## Matching a target volume per atom within crystals that contain lithium

I want to find which of 10 crystals that contain lithium has a volume per atom of 10.991 Å³, within 0.400 Å³. I calculate the volume per atom one candidate at a time with PBE in the unnamed code. I already have the mean atomic mass for all candidates, as follows.

| candidate | structure | mean atomic mass (u) |
|---|---|---|
| LiFeAsO4 | Pnma | 28.8 |
| Li4Ag4SO3 | Imm2 | 44.9 |
| Li7SbO6 | R3 | 19.0 |
| LiCuS | half-Heusler | 34.2 |
| LiIn2Ag2 | R-3m | 90.5 |
| Li2MnF6 | P4_2/mnm | 20.3 |
| NaLiSb2Se4 | Pmm2 | 73.7 |
| Li7Pb2 | Cmmm | 51.4 |
| Li2Zn2AsP | P-4m2 | 41.8 |
| Li6BiAs | P4/mmm | 40.7 |

In earlier results for crystals that contain lithium, the mean atomic mass and the volume per atom mostly rise together, with a higher mean atomic mass usually meaning a larger volume per atom. This guides my choice.

1. Starting with Li7Pb2, I obtain a volume per atom of 18.716 Å³.
2. The result is too high. Next is Li7SbO6, whose mean atomic mass is lower at 19.0 u, and it gives 9.520 Å³.
3. Drawing a straight line through the two most recent results, the target corresponds to a mean atomic mass of roughly 24.2 u. Of the candidates left, Li2MnF6 (20.3 u) is nearest, and its result is 10.755 Å³.

This crystal meets the target within the tolerance, and I stopped after three runs.